# Identification of a crystal with a specified formation energy among crystals of space group Pmmm

Among 15 crystals of space group Pmmm, a crystal with a formation energy of -1.8110 eV/atom ± 0.1000 eV/atom is sought. Candidates are calculated one after another using VASP 6.6.1 at the PBEsol level. The candidates and their previously known mean atomic masses are as follows.

\begin{tabular}{lr}
\hline
candidate & mean atomic mass (u) \\
\hline
CoPd & 83 \\
Ag3AuPd3Sb & 120 \\
Hf3WO8 & 71 \\
Y3ScGa2N6 & 45 \\
Hf2TiNbN4 & 69 \\
Nb2GaRh & 90 \\
TiCdH3F3 & 28 \\
Co2Ni3Pt3 & 110 \\
ZrHfSiSnO8 & 45 \\
ZrHf2TiSi4 & 76 \\
In2CuAg & 100 \\
Fe3Co3Ni2 & 58 \\
HfTi2NbO8 & 41 \\
Zr2HfSiO8 & 43 \\
KZr2AlO6 & 34 \\
\hline
\end{tabular}

In earlier results for crystals of space group Pmmm, the mean atomic mass and the formation energy mostly rise together: a higher mean atomic mass goes with a higher formation energy. This trend is used in selecting the next candidate.

The search begins with HfTi2NbO8, giving -3.1033 eV/atom.

As the last result is too low, Hf2TiNbN4, with a higher mean atomic mass (69 u), was calculated next and gave -1.7746 eV/atom.

The result lies within the tolerance, and the crystal is taken as the one that was looked for.